**What pressure gives HfSnPb2O6 (P4/mmm) the volume per atom we are after**

The aim here is to find the pressure at which HfSnPb2O6 (P4/mmm) has a volume per atom of 13.94 Å³, give or take 0.04 Å³, using calculations with PBE in VASP. Only certain settings are open to the calculations here, namely 0, 2.5, 5 and 10 GPa.

At 0 GPa, the starting point, the result is 14.18 Å³. At this point the value is too high. It is well established that pressure lowers the volume per atom, so 2.5 GPa is the sensible next step. It gives 13.96 Å³. With 13.96 Å³ at 2.5 GPa, the target is met, after two runs in all.